## Selecting from point defects in crystals that contain bismuth by their maximum gaps near the Fermi level

Which of 11 point defects in crystals that contain bismuth has a maximum gap near the Fermi level of 0.27 eV, within 0.02 eV? To answer this, rVV10 calculations are run in the unnamed code on one candidate after another.

Earlier calculations provide the distance to the site's neighbours of each candidate, and the table below summarises them.

| candidate | crystal structure | defect | mean distance to neighbours (Å) |
|---|---|---|---|
| BiSbTe3 | R3m | In-doped, cell of 35 atoms | 3.1148 |
| GeBi2Sb2Te7 | P3m1 | Sn-doped, cell of 36 atoms | 3.1910 |
| Bi2Te3 | R-3m | Mn-doped, cell of 35 atoms | 2.8930 |
| BiI | C2/m | Br-doped, cell of 24 atoms | 3.0011 |
| SrBi2O4 | C2/m | S-doped, cell of 28 atoms | 2.5060 |
| BiTeF | P6_3mc | As-doped, cell of 24 atoms | 2.8630 |
| Bi2Se3 | R-3m | I-doped, cell of 35 atoms | 3.2394 |
| SiBi4Te7 | P-3m1 | Pb-doped, cell of 48 atoms | 3.2726 |
| GeSnBi4Te8 | C2/m | Sb-doped, cell of 28 atoms | 3.0698 |
| Bi2S2O | P4/nmm | 5% P | 2.6015 |
| Bi3SbTe6 | R3m | Hf-doped, cell of 40 atoms | 2.9625 |

Earlier results suggest a useful rule for point defects in crystals that contain bismuth: where the distance to the site's neighbours is larger, the maximum gap near the Fermi level is mostly smaller. The search followed this rule in choosing candidates.

1. The first calculation is made for S-doped SrBi2O4 and gives 2.27 eV.
2. With the result too high, I-doped Bi2Se3 is chosen next for its larger distance to the site's neighbours of 3.2394 Å. It gives 0.23 eV.
3. A linear estimate from the two most recent results places the target near a distance to the site's neighbours of 3.2250 Å. Among the crystals left, Sn-doped GeBi2Sb2Te7, with 3.1910 Å, is closest and yields 0.29 eV.

The result agrees with the target of 0.27 eV within the tolerance, and the search among the crystals ends here.